For SrS (rock salt), a change in volume per atom of -5.417 % is wanted, within 0.600 %. The pressure that gives it is found from PET-OMat-S calculations in UPET. Available settings: 2, 4, 6 and 8 GPa. No other settings can be run.

First, 4 GPa is tried. It gives -6.888 %. This result is too low. To find the direction, a second run is needed. At 6 GPa, it gives -9.554 %.

From a linear estimate, the target is expected near 2.9 GPa. So 2 GPa is used, as the closest setting. The result is -3.681 %. Between 2 GPa and 4 GPa, no further settings are available. The target of -5.417 % falls between their results, but neither is within the tolerance. The closer value, -6.888 %, is given by 4 GPa. By a straight line between the two results, the target would be reached at about 3.1 GPa.